In this section I try to find which of 8 crystals that contain molybdenum has a density of 6.7 g/cm³ to within 0.1 g/cm³, calculating the density of one candidate after another with PBE+D4 in VASP 6.6.1.

The following table gives the mean atomic mass of each candidate, which was known before the search.

```json
[
  {"candidate": "Y2Mo (P6/mmm)", "mean atomic mass (u)": 91.25},
  {"candidate": "MoSi2 (I4/mmm)", "mean atomic mass (u)": 50.71},
  {"candidate": "NaLaMnMoO6 (Cm)", "mean atomic mass (u)": 40.88},
  {"candidate": "MoSe2 (P6_3/mmc)", "mean atomic mass (u)": 84.63},
  {"candidate": "MoS2 (P-3m1)", "mean atomic mass (u)": 53.36},
  {"candidate": "MoS2 (R3m)", "mean atomic mass (u)": 53.36},
  {"candidate": "MoS2 (P6_3/mmc)", "mean atomic mass (u)": 53.36},
  {"candidate": "MoTe2 (P6_3/mmc)", "mean atomic mass (u)": 117.05}
]
```

Since earlier results for crystals that contain molybdenum show that a higher mean atomic mass generally comes with a higher density, this was used as a guide in the search.

The first candidate is MoSi2, whose density comes out as 6.4 g/cm³.

This is too low, so the next candidate should have a higher mean atomic mass: MoS2 (P-3m1), with a mean atomic mass of 53.36 u, which gives 5.2 g/cm³.

Contrary to the rule of thumb, the result for MoS2 (P-3m1) went away from the target, showing that the mean atomic mass is not all that counts, and so the search carries on. Because the last result is too low, Y2Mo was taken next, as its mean atomic mass of 91.25 u is higher, and the calculation gives 6.7 g/cm³.

This is close enough to the target of 6.7 g/cm³, so this crystal is the one that was sought, found after three runs.